Task: find which of 9 crystals that contain barium has a volume per atom of 26.3 Å³, within 0.5 Å³. The volume per atom is calculated for one candidate at a time, with PET-OMat-S in UPET. The table lists the known mean atomic mass of each candidate.

```
candidate,structure,mean atomic mass (u)
Ba2TaBiO6,Fm-3m,76
BaCaMo2O8,I-4,41
Ba2CeWS6,P4/mmm,79
BaPd3O4,Cmmm,65
Ba4CaZr5O15,Cmmm,51
Ba2MnWO6,Fm-3m,61
BaSrHfTiO6,F-43m,55
BaSb2,Cmmm,127
BaNiTeS,Pmm2,89
```

The choice follows a trend seen in earlier results. For crystals that contain barium, those with a higher mean atomic mass mostly have a larger volume per atom.

First candidate: BaPd3O4. Its volume per atom is 17.1 Å³.

Too low, so we look for a higher mean atomic mass. Ba2CeWS6 has 79 u. It gives 26.1 Å³.

This is the crystal that was looked for. The search ends after two runs.